We look for a volume per atom of 20.434 Å³, within 0.500 Å³, among 15 crystals that contain phosphorus, calculating one candidate at a time with WC in GPAW. Here are the candidates with their known mean atomic mass:

| candidate | mean atomic mass (u) |
|---|---|
| KPH2SO3 (Cm) | 19.0 |
| AlB3P4 (P-4m2) | 22.9 |
| ScPSe2S2 (C2) | 49.7 |
| GaInSbP (P3m1) | 84.3 |
| In4SbP3 (P-43m) | 84.2 |
| Al3Ga3Sb2As3P (P31m) | 65.8 |
| In4Sb2AsP (I-4) | 101.1 |
| CuSnPF (P4/mmm) | 58.1 |
| Mg3P2 (P-3m1) | 27.0 |
| AlP (wurtzite) | 29.0 |
| Al4SbP3 (Amm2) | 40.3 |
| Ga3AsP2 (P3m1) | 57.7 |
| Nb6As5P (P-62m) | 80.3 |
| InP (zinc blende) | 72.9 |
| SrPH (R3m) | 39.9 |

Earlier results for crystals that contain phosphorus show that those with a higher mean atomic mass mostly have a larger volume per atom. We use this to guide the choice.

1. Starting with Mg3P2, we get a volume per atom of 19.264 Å³.
2. Too low. We pick a crystal with a higher mean atomic mass, AlP (29.0 u), and get 20.497 Å³.

AlP meets the target with 20.497 Å³, after two runs.